This section looks for the pressure that gives PtTe2 (CdI2 type) a volume per atom of 22.99 Å³, allowing a tolerance of 0.06 Å³. The calculations were carried out with LDA in Quantum ESPRESSO. Because the available runs cover just 0, 1.5, 3 and 4.5 GPa, the question can only be answered to the resolution of these settings.

A first run was made at 0 GPa, and the result is 23.80 Å³.

It is known that pressure lowers the volume per atom. As the result up to this point was too high, this pointed towards 3 GPa, which gave 22.97 Å³.

This is within the tolerance: 3 GPa gives 22.97 Å³, so two runs were enough to reach 22.99 Å³.